Pressure needed to reach a target elastic constant C11 in LiCoO2 (R-3m)

The task is to find the pressure at which LiCoO2 (R-3m) has an elastic constant C11 of 367.8 GPa, to within 4.0 GPa. The calculations use PBEsol in VASP 6.6.1. Keep in mind that runs exist only for 0, 5, 10 and 15 GPa, so the answer must be one of these settings.

The first run, at 5 GPa, gives 399.3 GPa. Too high so far. A second point is needed to see the direction, and the run at 0 GPa gives 370.1 GPa. This is within the tolerance, so the search ends here.